The aim is to find the biaxial strain in the (0001) plane at which K2TeO3 (P-3) reaches a volume per atom of 18.7 Å³, to within 0.1 Å³. We use PBEsol calculations, run in VASP 6.6.1. We can only run the calculation at -4.5, -3, -1.5 and 0 %.

The first run, at 0 %, gives 19.9 Å³. With the value too high at this point, the physics helps: stretching a crystal usually gives it more volume. Following that, the next setting is -1.5 %, which gave 19.4 Å³. From a straight line through the two latest points, the target should lie near -3.6 %. At -3 %, the nearest available setting, we get 19.1 Å³. Following a straight line through the last two runs, the target falls at about -5.0 %. So the next run is at -4.5 %, the nearest available setting, giving 18.7 Å³. That is within the tolerance, so the search stops here.